# Dependence of the maximum zone-centre vibration frequency of Si (diamond) on share of Si replaced by Sn

For Si (diamond), the share of Si replaced by Sn that gives a maximum zone-centre vibration frequency of 425.49 cm⁻¹ within 20.00 cm⁻¹ is determined with PET-OMAD-S, using UPET. Runs are possible only at the following settings: 0, 37.5, 62.5, 75 and 100 %.

The search is started at 75 %, where 310.39 cm⁻¹ is obtained. A second run at 62.5 % is needed, because the first value is too low and one run gives no direction. It yields 323.44 cm⁻¹. The last step went the right way but not far enough, so 37.5 %, further on, is run next. It gives 418.09 cm⁻¹. The tolerance is met, and the search is concluded after three runs.

All runs described above are listed below in the order in which they were made.

| share replaced (%) | max. vibration at Γ (cm⁻¹) |
|---|---|
| 75 | 310.39 |
| 62.5 | 323.44 |
| 37.5 | 418.09 |